### HfTi3Si4 (Pm): adjusting biaxial strain in the (001) plane to reach a set mean nearest-neighbour distance

Goal: a mean nearest-neighbour distance of 2.5206 Å (within 0.0030 Å) for HfTi3Si4 (Pm), reached by changing the biaxial strain in the (001) plane. Calculations were done with r2SCAN in VASP 6.6.1. Calculations could be set up at -1.5, 0, +1.5 and +3 % and at no other settings.

A first run was made at 0 % and gave 2.5002 Å.

Because stretching a crystal usually moves its atoms apart and the last result was too low, the next setting followed directly: +3 %. Its run gave 2.5426 Å.

A linear estimate from the last two runs gave about +1.4 %. At +1.5 %, the nearest available setting, the result was 2.5209 Å.

This was within the tolerance, so the search ended after three runs.